Among 8 crystals of space group P-6m2 that contain germanium, I look for one with an elastic constant C33 of 404.7 GPa, allowing 10.0 GPa either way. Each candidate is calculated separately with PBEsol in the unnamed plane-wave code. For each candidate, the formation energy is known from earlier calculations and is given here.

```json
[
  {"candidate": "Fe3Ge2", "formation energy (eV/atom)": -0.1246},
  {"candidate": "NbRuGe", "formation energy (eV/atom)": -0.4342},
  {"candidate": "Cr3Ge2", "formation energy (eV/atom)": 0.0329},
  {"candidate": "BaAlGe", "formation energy (eV/atom)": -0.5057},
  {"candidate": "SrMgGe", "formation energy (eV/atom)": -0.4137},
  {"candidate": "Mn2CoIrGe2", "formation energy (eV/atom)": -0.1659},
  {"candidate": "Ti4InGeC2", "formation energy (eV/atom)": -0.8361},
  {"candidate": "Mo2GeC", "formation energy (eV/atom)": -0.0682}
]
```

Within crystals of space group P-6m2 that contain germanium, the earlier data show that a higher formation energy usually means a higher elastic constant C33. This guides which crystal I look at next. First I calculate Mn2CoIrGe2, which gives 270.1 GPa. That is too low, so I turn to a crystal with a higher formation energy: Mo2GeC, whose formation energy is -0.0682 eV/atom. It gives 494.4 GPa. Fitting a straight line through the two latest results, I estimate a formation energy of about -0.1073 eV/atom. No remaining crystal is closer than Fe3Ge2, with -0.1246 eV/atom, which gives 348.4 GPa. After three runs, I end the search here. Going by the results so far and the rule I used to choose candidates, the crystal I am looking for should have a formation energy between -0.1246 eV/atom and -0.0682 eV/atom. None of the crystals I have not yet tried falls in that range. The closest I came was Fe3Ge2, with 348.4 GPa.